### Adjustment of biaxial strain in the (11-20) plane to meet a minimum optical phonon frequency specification for ScAlN2 (R-3m)

Question: at which biaxial strain in the (11-20) plane does the minimum optical phonon frequency of ScAlN2 (R-3m) reach 213 cm⁻¹, within 2 cm⁻¹? Calculations with PBE in VASP are used to answer it. Only the following settings can be checked: -1, 0, +1 and +2 %.

Run 1 was made at 0 % and gave 205 cm⁻¹.
A second point is needed to find the direction, as the value is too low. At +2 % it is 174 cm⁻¹.
Wrong direction. Moving to -1 %, on the other side, gives 212 cm⁻¹.
This lies within tolerance of the target of 213 cm⁻¹, and the search ends after three runs.